We want to find, among 15 crystals that contain gallium, a crystal with a minimum direct gap of 0.296 eV, allowing 0.050 eV either way. The minimum direct gap is calculated one candidate after another with AM05 in VASP 6.6.1.

We start from what earlier calculations have already established, namely the formation energy of each candidate, given in the table that follows.

```
candidate,formation energy (eV/atom)
GaAgTe2 (I-42d),-0.25
Al2Ga2InAs5 (Imm2),-0.32
Ga3Sb2P (Imm2),-0.19
Ga2CdSe4 (I-4),-0.61
AlGa4Sb5 (I-4m2),-0.12
AlGa4P5 (I-4m2),-0.43
Ga3In2P5 (R3m),-0.30
KGaTe2 (I-42d),-0.64
AlGaSe3 (Cm),-0.60
Na2AlGaS4 (I-4),-1.03
GaAlAs2 (Cm),-0.36
AlGaAu2S4 (I-4),-0.42
GaCuS2 (I-42d),-0.56
Ga2CdTe4 (I-4),-0.35
Ga3CuP2Te2 (P-4m2),-0.29
```

Earlier results for crystals that contain gallium show that formation energy and minimum direct gap mostly move in opposite directions, so that a higher formation energy tends to go with a smaller value of minimum direct gap. We use this to guide the choice among the candidates.

The search opens with Ga3In2P5, whose minimum direct gap is 0.846 eV. The value lies above the target, so the next candidate should have a higher formation energy. We take AlGa4Sb5, with -0.12 eV/atom, and obtain 0.209 eV. From a linear estimate through the last two results, the target should lie at a formation energy near -0.14 eV/atom. Of the candidates still open, Ga3Sb2P at -0.19 eV/atom is nearest. It gives 0.162 eV. Contrary to our rule of thumb, Ga3Sb2P takes us further from the target. Clearly the formation energy does not decide everything, and the search goes on. Since the result is too low, we choose GaAgTe2, whose formation energy of -0.25 eV/atom is lower. The calculation gives 0.286 eV. This crystal is therefore the one we were looking for.